### Crystals that contain magnesium screened for a given formation energy

The formation energy was to come to -0.569 eV/atom, within 0.100 eV/atom, for one of 15 crystals that contain magnesium. The candidates were calculated singly with WC in SIESTA 5.4.2.

Earlier calculations had already given the mean nearest-neighbour distance of every candidate. These values are listed below.

```
candidate     structure  mean nearest-neighbour distance (Å)
CaYMg4            P-6m2                                 3.16
Mg3CdSe2S2           Cm                                 2.51
MgAl3              Cmmm                                 2.92
MgZn2Cd2S5          R3m                                 2.40
BaCaY2Mg8          P3m1                                 3.19
MgO         zinc blende                                 1.99
MgZn4CdO6            R3                                 1.98
MgGa2As2           R-3m                                 2.56
Mg3Hg2SeS4          R3m                                 2.51
Mg2TiGeO6          C2/m                                 1.96
KMg2ScF8             Cm                                 2.02
MgSnN2             R-3m                                 2.25
MgSnTeSe            R3m                                 2.92
Mg5Cd3Te8          P222                                 2.79
Mg2GeSnO6          C2/m                                 2.00
```

Earlier results for crystals that contain magnesium showed that those with a larger mean nearest-neighbour distance mostly had a higher formation energy. This guided the choice of candidates.

First, MgO was calculated: -2.672 eV/atom. The result was too low. Next came Mg5Cd3Te8, with a larger mean nearest-neighbour distance of 2.79 Å, which gave -0.612 eV/atom. Its result matched -0.569 eV/atom within the tolerance, which made it the crystal looked for.